This entry determines the biaxial strain in the (0001) plane at which the minimum optical phonon frequency of Ti (hcp) reaches 140 cm⁻¹, within 1 cm⁻¹, using r2SCAN calculations in the unnamed code. Of all possible settings, only -3.6, -2.4, -1.2 and 0 % are covered by calculations.

A first calculation at -3.6 % returns 134 cm⁻¹. Too low a value at the very first setting, which lies at one end of the range, leaves settings on one side only. Of these, -2.4 % is tried next and gives 140 cm⁻¹. The run at -2.4 % gives 140 cm⁻¹, which meets the target. In total two runs were needed.